This study searches for the share of Se replaced by Te that brings the band gap of In3Se2S (single layer) to 1.642 eV, to within 0.020 eV, using r2SCAN+D4 calculations in VASP 6.6.1. Structural relaxation was carried out in advance with PBE, and the values were calculated for those structures. Only the settings 0, 25, 50, 75 and 100 % were available for the runs.

At 25 %, the first calculation gives a value of 1.811 eV. The result exceeds the target, and one run is not enough to tell which way to go. At 75 %, the second run yields 1.650 eV. The value is close enough to the target, and the search ends after two runs.